## Minimum direct gap as a selection criterion for crystals of space group P3m1 that contain phosphorus

Among 9 crystals of space group P3m1 that contain phosphorus, one is sought whose minimum direct gap lies within 0.1 eV of 0.8 eV. The minimum direct gap is obtained candidate by candidate from PW91 calculations in SIESTA. The candidates and their known mean atomic masses are listed here.

```
candidate,mean atomic mass (u)
AlBPN,20.7
Al2InAsP2,50.9
Al6SbAs2P3,43.9
Al2InP3,43.6
Al2GaP3,36.1
Ga2InP3,57.9
GaInP2,61.6
ScGaP2,44.2
AlGaInP3,50.7
```

In earlier results for crystals of space group P3m1 that contain phosphorus, those with a higher mean atomic mass have mostly shown a smaller minimum direct gap. The search makes use of this.

Starting with GaInP2, one obtains 0.4 eV. The value lies below the target, so Al2InAsP2, whose mean atomic mass of 50.9 u is lower, is calculated next, giving 1.5 eV. A straight line through the last two results puts the target at a mean atomic mass of about 57.7 u. Of the candidates left, Ga2InP3 comes nearest (57.9 u), and it gives 0.8 eV. With the target of 0.8 eV met within the tolerance, the search ends here, after three runs, with this crystal.